**Locating a target lattice parameter b for H4CSN2 (P2_1/c) by scanning the pressure**

The target is a lattice parameter b of 6.911 Å (within 0.040 Å) for H4CSN2 (P2_1/c). Calculations with rVV10 in the unnamed plane-wave code locate the required pressure. Within this study, simulations are restricted to 0, 2, 4 and 8 GPa.

Starting from 0 GPa, the result is 7.009 Å. Physical reasoning sets the next step: pressure usually shortens the lattice parameters. As the value is too high, the search continues at 4 GPa and obtains 6.628 Å. The results at 0 GPa and 4 GPa bracket the target. At 2 GPa, between them, the value is 6.797 Å. The search ends without a match. Results for 0 GPa and 2 GPa, which are adjacent settings, bracket the target of 6.911 Å, but both fall outside the tolerance. Of the two, 0 GPa comes closest at 7.009 Å. Linear interpolation places the target near 0.9 GPa.

All runs described above are listed below in the order in which they were performed.

\begin{tabular}{lr}
\hline
pressure (GPa) & b (Å) \\
\hline
0 & 7.009 \\
4 & 6.628 \\
2 & 6.797 \\
\hline
\end{tabular}